**Tuning the density of TiVMnCo (P4mm) by biaxial strain in the (001) plane**

The aim is to find the biaxial strain in the (001) plane at which the density of TiVMnCo (P4mm) reaches 6.99 g/cm³, within 0.01 g/cm³. Calculations with PBE in VASP are used to answer this. Calculations are available only at -0.75, 0, +0.75 and +1.5 %, so the question can be answered only for these settings.

The first run, at 0 %, gives 7.05 g/cm³. It is known that stretching a crystal usually lowers its density. With the current value too high, the search therefore continues at +1.5 %, where the result is 6.92 g/cm³. According to a linear estimate from the last two runs, the target lies at about +0.69 %. A run at the nearest available setting, +0.75 %, gives 6.99 g/cm³. This lies within the tolerance, and the search ends.